Among 12 crystals of space group C2/m, which reaches an effective hole mass of 1.4 mₑ to within 0.1 mₑ? SIESTA 5.4.2 calculations with LDA, one candidate at a time, will tell. Table: band gap of each candidate, from earlier calculations.

| candidate | band gap (eV) |
|---|---|
| MgZn2C3N6 | 2.2 |
| LiScZr2O6 | 3.3 |
| CaMgSe2 | 2.2 |
| Sr2ZrSnO6 | 3.8 |
| Cr2CuAgO4 | 0.4 |
| NaLi5Br2Cl4 | 5.4 |
| NbInO4 | 3.4 |
| ZrHf2S6 | 0.5 |
| YAl2GaN4 | 1.7 |
| TaNO | 2.2 |
| GeSnBi4Te8 | 0.3 |
| YScAl2N4 | 0.6 |

The band gap serves as a guide here, since earlier results for crystals of space group C2/m show that a larger band gap mostly comes with a larger effective hole mass.

1. The calculation for TaNO, the first candidate, yields 1.0 mₑ.
2. The result is below the target. We move to a larger band gap and take LiScZr2O6 (3.3 eV), which gives 1.4 mₑ.

This is the crystal that was looked for. Total: two runs.